Which of the films that contain strontium has the wanted ionisation energy

Which of 9 films that contain strontium comes to an ionisation energy of 5.16 eV, give or take 0.10 eV? To find out, PBEsol calculations in the unnamed code are run for one candidate at a time. The table below lists the band gap for each candidate, taken from earlier calculations.

| candidate | crystal structure | film | band gap (eV) |
|---|---|---|---|
| SrZn2Sb2(11-20) | P-3m1 | 4.5 Å | 1.21 |
| SrSO3(010) | P2_1/m | 15.7 Å | 3.91 |
| BaSrBiCl(110) | P4/mmm | 6.6 Å | 0.63 |
| Ba2SrS3(010) | Immm | 9.3 Å | 2.11 |
| Sr2ZnBiP(010) | P2_1/m | 8.9 Å | 0.74 |
| SrCaSb(100) | I4/mmm | 4.8 Å | 0.32 |
| BaSrZn2S2O2(010) | Amm2 | 3.9 Å | 2.71 |
| Sr2ZrTiO6(100) | I4/m | 5.6 Å | 3.63 |
| SrF2(110) | fluorite | 10.2 Å | 5.60 |

Within films that contain strontium, previous results suggest that a larger band gap usually comes with a higher ionisation energy, so the band gap serves as a guide. First to be calculated is SrCaSb(100), which comes out at 2.56 eV. As the result is too low, the search moves to a larger band gap and takes SrSO3(010) (3.91 eV), which comes out at 5.86 eV. The last two results, taken on a straight line, point to a band gap of about 3.15 eV, so BaSrZn2S2O2(010) is chosen, whose band gap of 2.71 eV is closest among those left. It gives 5.10 eV. The result lies within the allowed deviation from the target, and this crystal ends the search.